**Screening crystals of space group Cmmm for a chosen density**

Aim: find which of 9 crystals of space group Cmmm reaches a density of 8.225 g/cm³, give or take 0.100 g/cm³. Method SevenNet-l3i5, program SevenNet 0.13.0, one crystal at a time. The candidates with their known mean atomic mass:

```
candidate	mean atomic mass (u)
Cr3Mo	63.0
HfTi2TaO8	48.6
MgMn2B2	31.2
MnWMoB2	71.3
HfTeO4	61.7
Ca2OF2	26.8
PtMoSe4	101.2
ZrTeO4	47.1
TiTeO4	39.9
```

Among crystals of space group Cmmm, a higher mean atomic mass has mostly gone with a higher density in earlier results, so I let the mean atomic mass guide my choice.

1. I start with Ca2OF2: 3.017 g/cm³.
2. Too low, so next a crystal with a higher mean atomic mass: MnWMoB2, at 71.3 u. It gives 11.138 g/cm³.
3. Linear estimate: a mean atomic mass of about 55.3 u. Among the remaining crystals HfTeO4 comes closest at 61.7 u. It gives 7.472 g/cm³.
4. Drawing a straight line through the last two points, I expect the target near a mean atomic mass of 63.7 u. I take Cr3Mo (63.0 u) and get 8.163 g/cm³.

It matches 8.225 g/cm³ within the tolerance, so this is the crystal I wanted.